### Setting the lattice parameter a of CaAl2 (cubic Laves) by adjustment of share of Ca replaced by Zr

At which share of Ca replaced by Zr does the lattice parameter a of CaAl2 (cubic Laves) come to 7.860 Å, within 0.007 Å? Calculations with PBEsol, performed in Quantum ESPRESSO, are used to answer this. Calculations are available only at the following settings: 0, 6.25, 12.5 and 25 %.

At 0 %, the initial run gives 7.931 Å. The opening run was placed at the end of the range and returned a value above the target. This leaves candidate settings on one side only. The run at 6.25 % follows and yields 7.898 Å. A straight line through the last two runs reaches the target at about 13.4 %. The nearest available setting is 12.5 %, which gives 7.857 Å. The result agrees with the target of 7.860 Å within the tolerance, so no further runs are needed.

All runs discussed in the preceding text are summarized in the table below, in order of execution.

| share replaced (%) | a (Å) |
|---|---|
| 0 | 7.931 |
| 6.25 | 7.898 |
| 12.5 | 7.857 |